# A worked example: screening crystals of space group R-3m by maximum zone-centre phonon frequency without LO shift

Our goal is a crystal with a maximum zone-centre phonon frequency without LO shift of 223 cm⁻¹, within 20 cm⁻¹, chosen from 13 crystals of space group R-3m. The calculations use MACE-MPA-0 in MACE, and we run them for one candidate at a time.

To guide the search, we can use the mean atomic mass, which is known for all candidates. Here it is:

| candidate | mean atomic mass (u) |
|---|---|
| Ti3NbC4 | 35.6 |
| CaAg4As2 | 88.8 |
| Hf5SnN8 | 80.2 |
| HfTaNb2N4 | 75.2 |
| Zr2Ta3C5 | 78.5 |
| Au | 197.0 |
| MgPbSe2 | 97.4 |
| Y2Ga3N5 | 45.7 |
| CoAg3 | 95.6 |
| Ti3AlN4 | 28.3 |
| EuZnS2 | 70.4 |
| Zr5P3C2 | 57.3 |
| NbMo3 | 95.2 |

Let us use what is already known about crystals of space group R-3m. For these crystals, earlier results show that a higher mean atomic mass mostly comes with a lower maximum zone-centre phonon frequency without LO shift, and this helps us decide which candidate to try.

1. Our first choice is Ti3NbC4, and the calculation gives 708 cm⁻¹.
2. To bring the value down, a crystal with a higher mean atomic mass is needed. MgPbSe2, with a mean atomic mass of 97.4 u, gives 213 cm⁻¹.

The result for MgPbSe2, 213 cm⁻¹, meets the target of 223 cm⁻¹. The search is finished after two runs.